We want to know at which strain along [100] under uniaxial stress the uniaxial stress of Zn2Hg2SeS3 (Pmm2) reaches 0.6 GPa, within 0.1 GPa. We answer this with Stillinger-Weber calculations in LAMMPS. Runs are available at -1.6, -0.8, +0.8 and +1.6 % and at no other settings.

Starting at +1.6 %, we get a result of 1.3 GPa.

The value obtained so far is too high. Since more stretching needs more tensile stress, the next run uses +0.8 %, which gives 0.6 GPa. This is within the tolerance, so the search is complete.